## Matching a set formation energy within a group of crystals of space group P312 that contain oxygen

A formation energy of -0.990 eV/atom, within 0.060 eV/atom, is sought among 14 crystals of space group P312 that contain oxygen. Candidates are calculated one after another with PBEsol in Quantum ESPRESSO. The following table shows the mean nearest-neighbour distance for each candidate, taken from earlier calculations.

```
candidate      mean nearest-neighbour distance (Å)
SrMoSnO6                                     2.008
AlGaCu2O4                                    1.873
KMgNiIO6                                     2.041
SrHf2Si6PbO18                                1.730
PbSbAsO6                                     1.964
MnAsPO6                                      1.788
Hf6CO                                        2.228
BaTaSbO6                                     2.078
Si3GeO8                                      1.626
ScGaCu2O4                                    1.883
Zr6CO                                        2.257
CrInAsO6                                     1.921
CrSbAsO6                                     2.004
GaBiTeO6                                     2.004
```

Earlier results for crystals of space group P312 that contain oxygen suggest a rule. A larger mean nearest-neighbour distance mostly comes with a higher formation energy. Candidates were chosen with this in mind.

The first calculation, for CrInAsO6, gives -1.367 eV/atom.

This falls short of the target. KMgNiIO6 is chosen next, since its mean nearest-neighbour distance of 2.041 Å is larger. The result is -1.270 eV/atom.

The result is below the target. So the next candidate has a larger mean nearest-neighbour distance: BaTaSbO6, at 2.078 Å. It gives -2.467 eV/atom.

BaTaSbO6 does not follow the rule of thumb. Its result lies further from the target. Other factors besides the mean nearest-neighbour distance play a part. The search continues. Since the value is too low, the next candidate has a larger mean nearest-neighbour distance: Zr6CO, with 2.257 Å. Result: -0.976 eV/atom.

This crystal is therefore the one sought.